The aim is to establish, by rigid-ion Morse calculations in LAMMPS, the strain along [100] under uniaxial stress at which the volume per atom of Mg2ZnO3 (I4/mmm) equals 9.44 Å³ to within 0.01 Å³. For this study, calculations are possible at -1.6, -0.8, 0, +0.8 and +1.6 % and at no other setting.

A first calculation at -0.8 % yields 9.33 Å³. Because stretching a crystal usually gives it more volume, a value that is too low points towards +0.8 %. That setting is run next and yields 9.41 Å³.

A straight line through the last two runs suggests +1.40 %. The nearest setting that can be used is +1.6 %, giving 9.45 Å³. The result is within tolerance of the target of 9.44 Å³, and the search closes here.

The table below lists each run in turn, from first to last.

```json
[
  {"strain (%)": -0.8, "volume per atom (Å³)": 9.33},
  {"strain (%)": 0.8, "volume per atom (Å³)": 9.41},
  {"strain (%)": 1.6, "volume per atom (Å³)": 9.45}
]
```